Target: an effective electron mass of 0.10 mₑ, within 0.02 mₑ. Candidates: 11 crystals of space group R3m. Method: PBE in the unnamed code, one candidate at a time. Earlier calculations give the band gap of every candidate. The values are listed below.

| candidate | band gap (eV) |
|---|---|
| BaCaNCl | 1.79 |
| Ga3InP4 | 0.88 |
| ZnAlTlO4 | 0.86 |
| Sn4Se7S | 0.36 |
| Rb2PtBr3Cl3 | 1.60 |
| Zn2Al2CdO6 | 0.75 |
| BaMgTi2O6 | 2.67 |
| Ga5As4P | 0.37 |
| Al4P3N | 0.41 |
| SrCaNCl | 2.15 |
| Al5Sb2As3 | 0.50 |

The choice follows a trend seen in earlier results for crystals of space group R3m. When the band gap is larger, the effective electron mass is mostly larger too.

The search begins with ZnAlTlO4, which gives 0.20 mₑ. Above the target, so we move to a smaller band gap. Zn2Al2CdO6 has 0.75 eV and gives 0.28 mₑ. Zn2Al2CdO6 goes the wrong way. The band gap alone does not decide the result. We continue. We are above the target, which points to a smaller band gap. The next candidate is Al5Sb2As3, with a band gap of 0.50 eV, and it gives 0.09 mₑ. This crystal is the match. The search took three runs.